Our aim was to find a candidate among 15 crystals of three elements with an electronic permittivity within 0.300 of 5.572. The calculations were done one crystal at a time in the unnamed plane-wave code with PBEsol.

Here are the minimum direct gaps of all the candidates, as found in earlier calculations.

```
candidate          minimum direct gap (eV)
Al2AsP (R3m)                          2.13
MgCN2 (R-3m)                          4.49
MgBe2As2 (P-3m1)                      2.42
LaTaO4 (Cmc2_1)                       3.46
SnSiO4 (Cmmm)                         2.11
ZnBeS2 (Pmc2_1)                       3.24
ScCuS2 (I-42d)                        1.32
Li2ClF (P4/mmm)                       6.38
Li3BiTe3 (R3c)                        1.76
Mg2SeS (Pmn2_1)                       2.72
AlI3O9 (P6_3)                         3.23
YSc2F9 (Cmmm)                         6.45
ScAuO2 (P6_3/mmc)                     1.90
Tl2SiF6 (Fm-3m)                       4.78
LaCuO2 (P6_3/mmc)                     2.40
```

To pick candidates, we used a trend from earlier results for crystals of three elements. There, a larger minimum direct gap mostly comes with a lower electronic permittivity. For Li2ClF, our first candidate, we get an electronic permittivity of 2.605. This is lower than we want, so we went to MgCN2, whose minimum direct gap of 4.49 eV is smaller. We get 3.420. Since this is too low, the next candidate should have a smaller minimum direct gap. We chose ZnBeS2 (3.24 eV) and got 5.755. This matches 5.572 within the tolerance, so the search is over.